**Which of the crystals of four elements has the wanted effective hole mass**

Calculations with vdW-DF3-opt2, run in Quantum ESPRESSO, are used here to find which of 14 crystals of four elements has an effective hole mass of 0.563 mₑ, within a tolerance of 0.070 mₑ, testing one candidate at a time. Previous calculations have established the band gap of every candidate. These values are collected in the following table.

```
candidate    structure  band gap (eV)
GaCd2AgSe4       I-42m            0.3
Mg4ZnCdO6        P-3m1            2.2
Zn2GaAgS4        I-42m            1.3
H4CN2O        P2_12_12            5.1
Zn2AlAgSe4       I-42m            1.0
Cd4TeSeS2          I-4            0.5
Li2CdSnS4        I-42m            1.7
Mg2SiGeAs4         I-4            0.9
Mg4ZnHgO6        P-3m1            1.1
GaCd2AgS4        I-42m            0.8
Mg4ZnSnO6        P-3m1            0.7
H4C9N2O           C2/m            1.3
Sc2AlB3N6         P31m            2.4
ZnSiSbP     I2_12_12_1            0.4
```

The choice of candidates is guided by what earlier results show for crystals of four elements: a larger band gap usually comes with a larger effective hole mass. The calculation for Mg2SiGeAs4, the first candidate, gives 0.181 mₑ. The result is below the target. Turning to a crystal with a larger band gap, we pick Zn2GaAgS4 (1.3 eV) and get 0.426 mₑ. The last result lies below the target, which calls for a larger band gap. The candidate Li2CdSnS4, at 1.7 eV, yields 0.556 mₑ. This is close enough to the target of 0.563 mₑ, so this crystal is the one the search was looking for, found after three runs.